Finding the biaxial strain in the (0001) plane that gives ZnAl (R-3m) a target Fermi velocity

At which biaxial strain in the (0001) plane does the Fermi velocity of ZnAl (R-3m) reach 14.139 ×10⁵ m/s, within 0.020 ×10⁵ m/s? Calculations with PBE in VASP answer this. Calculations are available only at the following settings: 0, +1, +2 and +3 %.

The first run, at 0 %, gives 14.448 ×10⁵ m/s. Starting at an extreme setting gave a value above the target. The remaining candidates therefore all lie on one side, and +2 % is tried next. The result is 14.150 ×10⁵ m/s. Here the result meets the tolerance, and the search ends.